Calculations with r2SCAN, performed in VASP, are used to locate the pressure at which RbCl (rock salt) has a change in volume per atom of -19.176 %, within 0.600 %. Calculations are available only at the following settings: 1.5, 3, 4.5 and 6 GPa.

Starting at 3 GPa gives a value of -12.019 %. Because the value is above the target and its trend is not yet known, the next run is placed at 6 GPa. It gives -18.845 %. The value is acceptably close to -19.176 %, and no further runs are required.